Search over 10 crystals of space group P3m1. Target elastic constant C33: 109.5 GPa within 8.0 GPa. Each candidate is a separate SevenNet-0 calculation in SevenNet 0.13.0. Known volumes per atom from earlier calculations, listed by candidate:

| candidate | volume per atom (Å³) |
|---|---|
| Cu7HgTe2S6 | 20.302 |
| Ni2SeS | 16.907 |
| Mg3HgS4 | 24.080 |
| Be3HgSe2S2 | 18.781 |
| ZrWN2 | 11.040 |
| GaCuO2 | 12.307 |
| TiNbC | 13.698 |
| Al2Ga3InSb6 | 31.197 |
| Al3CuPt | 15.703 |
| Ti2AlCu | 15.816 |

The search relies on earlier results for crystals of space group P3m1. In these, the elastic constant C33 is mostly lower where the volume per atom is larger.

Starting candidate: Ni2SeS, with 139.3 GPa.

That is too high. Next comes a crystal with a larger volume per atom: Be3HgSe2S2, at 18.781 Å³. It gives 134.2 GPa.

The result is above the target. Mg3HgS4 has a larger volume per atom (24.080 Å³) and is tried next. It gives 75.2 GPa.

A straight line through the last two results puts the target at a volume per atom of about 20.999 Å³. Cu7HgTe2S6 comes nearest among those left, at 20.302 Å³. It gives 109.0 GPa.

This is the crystal the search was for. The search ends.